We are given 9 crystals that contain magnesium and wish to find one whose minimum direct gap lies within 0.060 eV of 1.100 eV. The minimum direct gap is computed for a single candidate at a time, with HSE06@PBE in GPAW. It should be borne in mind that the atomic positions and cell shapes come from a prior relaxation with rev-vdW-DF2.

For every candidate the mean atomic mass is known beforehand, as listed here.

```
candidate  structure  mean atomic mass (u)
MgSn3O4           Cm                  55.6
MgSn5O6         P4mm                  59.5
MgSn3O4         Amm2                  55.6
MgIn2S4       P6_3mc                  54.6
MgGeO2        Cmc2_1                  32.2
MgSn2Se3      P4/nmm                  83.1
MgSnO2        P4/nmm                  43.8
MgGe3O4         Amm2                  38.3
MgCdS2         P-6m2                  50.2
```

Earlier results for crystals that contain magnesium show that those with a higher mean atomic mass mostly have a smaller minimum direct gap. We use this to guide the choice.

Take MgCdS2 first. Its calculated minimum direct gap is 2.213 eV. Since the value is too high, we choose MgSn2Se3, with a higher mean atomic mass of 83.1 u, and obtain 1.087 eV. This is the crystal we were looking for, so the search ends here.